# Searching crystals that contain rubidium for a target band gap

Using HSEsol in VASP, we calculate the band gap of 14 crystals that contain rubidium one after another until one reaches 2.53 eV within 0.20 eV. The structures come from a prior relaxation with PBE.

We list the known mean atomic mass of all candidates below.

| candidate | structure | mean atomic mass (u) |
|---|---|---|
| RbKLa2Se4 | C2/m | 89.78 |
| Rb2SnI3Br3 | Fmm2 | 101.12 |
| CsRbSnI4Br2 | Cm | 111.61 |
| RbCl | rock salt | 60.46 |
| RbBa4Sb3O | I4/mcm | 112.90 |
| Rb2InAuBr6 | Fm-3m | 96.22 |
| Rb2LiFeF6 | P-3m1 | 34.77 |
| CsRbHf2Cu2N4 | I-42m | 75.85 |
| Rb2HfCl6 | Fm-3m | 62.46 |
| Rb2SeBr6 | I4/mmm | 81.04 |
| Rb2BrCl | P4mm | 71.57 |
| Rb2TiF6 | P-3m1 | 36.98 |
| Rb2TiCl6 | Fm-3m | 47.94 |
| Rb2SnI4Br2 | Imm2 | 106.34 |

In earlier results for crystals that contain rubidium, the band gap is mostly smaller where the mean atomic mass is higher. This guides which candidate we examine next.

1. Starting with RbBa4Sb3O, we find a band gap of 1.56 eV.
2. The value falls short of the target, and we choose Rb2InAuBr6, whose mean atomic mass is lower at 96.22 u. It gives 0.00 eV.
3. The result for Rb2InAuBr6 moves away from the target, against the rule of thumb, so mean atomic mass alone does not determine the outcome. We continue the search. To bring the value up, we select Rb2HfCl6, whose mean atomic mass of 62.46 u is lower, and obtain 5.41 eV.
4. The straight line through the last two results meets the target at a mean atomic mass of about 80.43 u, so Rb2SeBr6, with 81.04 u, comes next. It gives 2.62 eV.

The result identifies this crystal as the one sought.